For NbO2 (I4_1/amd), the question was at which pressure its volume per atom would equal 11.154 Å³, to within 0.030 Å³. Runs with PET-OMAD-S in UPET 0.3.1 were made to answer it. Runs were possible at 0, 3, 6 and 9 GPa and at no intermediate or further settings.

The first run, at 0 GPa, gave 11.706 Å³. Because pressure lowers the volume per atom, and the value obtained so far was too high, the appropriate next setting was 3 GPa. It gave 11.512 Å³. Drawing a straight line through the last two results placed the target near 8.5 GPa. The closest setting available was 9 GPa, and it gave 11.174 Å³. Since this fell within the tolerance, the search stopped after three runs.